At which biaxial strain in the (001) plane does the mean nearest-neighbour distance of TaGa3 (I4/mmm) reach 2.7381 Å, within 0.0040 Å? Calculations with PBE in CP2K are used to find out. The available settings are limited to -1, 0, +1 and +2 %.

First up is 0 %, giving 2.7120 Å. +1 % comes next, because the value is too low and stretching a crystal usually moves its atoms apart. This run gives 2.7394 Å. This is close enough to 2.7381 Å, and the search ends.